We look for the share of N replaced by C that gives Zr7HfN8 (C2/m) a density of states near the Fermi level of 0.31 states/eV per atom, within 0.01 states/eV per atom, using r2SCAN calculations in GPAW. The available runs cover 0, 37.5, 62.5, 75 and 100 % and nothing in between.

We start at 37.5 % and obtain 0.26 states/eV per atom. To see which way the value moves after a first result that is too low, we add a run at 62.5 % and obtain 0.21 states/eV per atom. Treating the change between the last two runs as linear, we expect the target near 13 %. The run at 0 %, the nearest available, gives 0.31 states/eV per atom. With the target reached within the tolerance, no further runs are needed. In total the search took three runs.